At which share of As replaced by Sb does the longitudinal speed of sound of AlAs (zinc blende) reach 4.70 km/s, within 0.06 km/s? To answer this, we ran PBEsol calculations in VASP 6.6.1. Runs exist for 0, 25, 50, 75 and 100 % and for no other settings.

At 25 %, the first result is 5.44 km/s.

This is too high. A single run can't tell us which way to move, so the next run is at 0 %, giving 5.82 km/s.

A linear estimate from the last two runs points to about 74 %. We use 75 %, the closest setting available, and get 4.89 km/s.

Going by a straight line through the last two runs, the target should be at about 90 %. Running at the nearest setting, 100 %, gives 4.68 km/s.

This is close enough to the target of 4.70 km/s, and the search ends after four runs.